The question is: what biaxial strain in the (0001) plane brings the volume per atom of Ti4CrC5 (R-3m) to 9.72 Å³, to within 0.01 Å³? The calculations use PBE in VASP 6.6.1. The available settings are -1.5, -1, -0.5 and 0 %. Values between them cannot be run.

The first run, at 0 %, gives 9.78 Å³.

The next run uses -0.5 % and gives 9.71 Å³. This choice follows from two facts: the value so far is too high, and stretching a crystal usually gives it more volume.

The result meets the target of 9.72 Å³ within the tolerance. The search stops here.

Exactly 9.72 Å³ would lie at about -0.429 %, by interpolation between the runs.